Using r2SCAN in VASP, the formation energy is calculated for one candidate after another, in order to find which of 14 crystals that contain hafnium reaches −0.582 eV/atom within 0.100 eV/atom.

For each candidate, the already known mean atomic mass is listed below.

```
candidate	structure	mean atomic mass (u)
Hf2ZnO5	Cmcm	62.79
HfCoSi	half-Heusler	88.50
Zr2HfTiNbN5	Imm2	57.17
HfTi2WO8	Cmmm	48.84
HfSi2GeO8	C222	36.27
HfSnPbC	P3m1	129.10
HfNiPt2Si4	Pm	92.46
Zr3HfIn4N8	I4mm	63.97
HfPbO3	Amm2	86.74
SrCaHf2O6	Amm2	58.07
Hf3Nb2O10	I4/mmm	58.75
Hf2TiMoN4	P4mm	69.60
Hf3NbO8	P2/m	63.03
HfCo3	R-3m	88.82
```

Since earlier results for crystals that contain hafnium show that a higher mean atomic mass mostly accompanies a higher formation energy, this relation serves as a guide in choosing among the candidates. The first crystal calculated is HfSnPbC, with a result of 0.651 eV/atom. The value is too high. Taking HfCo3 next, whose mean atomic mass is 88.82 u and thus lower, gives −0.143 eV/atom. The last two results suggest, by a linear estimate, a mean atomic mass of about 66.55 u. Zr3HfIn4N8 is closest among those left, at 63.97 u. It yields −0.898 eV/atom. The last two results, joined by a straight line, point to a mean atomic mass of about 74.37 u. The nearest candidate left is Hf2TiMoN4 (69.60 u), which gives −1.553 eV/atom. For Hf2TiMoN4, the result moved in the wrong direction, which shows that the mean atomic mass is not the sole guide. The search is continued. Since the value is too low, a candidate with a higher mean atomic mass is chosen, namely HfPbO3 (86.74 u). The calculation gives −2.855 eV/atom. The result for HfPbO3 moved away from the target, contrary to the rule of thumb. The mean atomic mass is therefore not all that determines the result. The search continues. To raise the result, the search moves to a higher mean atomic mass: HfCoSi, with 88.50 u, gives −0.553 eV/atom. This crystal therefore satisfies the condition, and the search ends after six runs.